At which biaxial strain in the (010) plane does the density of TiSiO4 (Cmmm) equal 4.268 g/cm³, within 0.010 g/cm³? The question is answered by PET-OMat-S calculations in UPET. No settings other than -1.6, -0.8, 0, +0.8 and +1.6 % are accessible to calculation.

Starting at 0 %, the calculation gives 4.138 g/cm³.

At this stage the result was too low. It is known that stretching a crystal usually lowers its density. Accordingly, the search moved to -1.6 %, where the calculated value was 4.263 g/cm³.

This satisfies the tolerance. In total the search comprised two runs.